At which biaxial strain in the (0001) plane does the maximum zone-centre phonon frequency without LO shift of BN (P6_3/mmc) come to 1216.3 cm⁻¹, within 10.0 cm⁻¹? We find out with rev-vdW-DF2 in Quantum ESPRESSO. Our data set gives results at -2.4, -1.2, 0, +1.2 and +2.4 % only.

At 0 % the calculation gives 1345.2 cm⁻¹. The value is too high. One run does not show which way to go, so we try +1.2 %. It gives 1279.4 cm⁻¹. We draw a straight line through the last two results. It hits the target near +2.4 %. We run at +2.4 %, the closest setting, and get 1215.7 cm⁻¹. The result is within the tolerance, so no further run is needed.